Which of 12 crystals of three elements has a bulk modulus of 85 GPa, within 4 GPa? I calculate the bulk modulus candidate by candidate with PET-OMat-S in UPET 0.3.1.

Earlier calculations give the following volume per atom for the candidates.

| candidate | volume per atom (Å³) |
|---|---|
| Ga2InSb3 (I-4m2) | 32.1 |
| Mg3PCl3 (Pm-3m) | 20.6 |
| Pd2SiGe (P4mm) | 15.3 |
| NiAuPd2 (P3m1) | 15.0 |
| Al6As5P (P3m1) | 23.1 |
| Sc2SeS (R-3m) | 19.2 |
| YMgPt (P-62m) | 21.4 |
| TaCoSn (half-Heusler) | 17.7 |
| Y5Ga2N7 (R3m) | 16.6 |
| MnNi2O4 (spinel) | 10.6 |
| Nb5CN4 (I4/m) | 11.2 |
| Ti2CoCu (P4/nmm) | 13.9 |

For crystals of three elements, earlier results show the volume per atom and the bulk modulus mostly moving in opposite directions: a larger volume per atom, a lower bulk modulus. I choose the candidates with this in mind.

For the first candidate, Y5Ga2N7, the result is 112 GPa. Too high. The next candidate has a larger volume per atom: Sc2SeS (19.2 Å³). The result is 87 GPa. This crystal is the one I was looking for, so the search ends here.